**The formation energy of crystals that contain silicon and a search for a target value**

Using MACE 0.3.16 with MACE-MPA-0, the formation energy is calculated for one candidate at a time, to find which of 8 crystals that contain silicon has a value of -2.59 eV/atom, within 0.03 eV/atom.

The table below lists the volume per atom of each candidate, taken from earlier calculations.

| candidate | structure | volume per atom (Å³) |
|---|---|---|
| ZrSi2GeO8 | Pm | 9.66 |
| SiSe2 | C2 | 32.10 |
| SiGe7 | Pmm2 | 23.01 |
| MgCdSi2As4 | I-4 | 24.40 |
| HfTaSi4 | C2/m | 15.35 |
| CoNiSiGe | P2_1/m | 12.65 |
| Ni4Pt4Si5Ge3 | Pm | 14.35 |
| LaPt2Si2 | I4/mmm | 18.44 |

For crystals that contain silicon, previous calculations suggest that a larger volume per atom usually goes together with a higher formation energy. The search made use of this trend. Starting with CoNiSiGe, the formation energy comes out as -0.39 eV/atom. The result lies above the target, so ZrSi2GeO8 is tried next, as its volume per atom is smaller (9.66 Å³). It gives -2.60 eV/atom. This matches the target of -2.59 eV/atom within the tolerance, so the search among the crystals ends here.